At which strain along [0001] under uniaxial stress does the density of Y2InN3 (P-3m1) reach 6.99 g/cm³, within 0.01 g/cm³? We answer this with LDA calculations in Quantum ESPRESSO. The accessible settings are restricted to -2, -1, 0, +1 and +2 %.

At 0 %, the result is 6.92 g/cm³.
The current value is too low, and stretching a crystal usually lowers its density. The search therefore moves to -2 %, with 6.99 g/cm³.
The result lies within tolerance, so the search stops after two runs.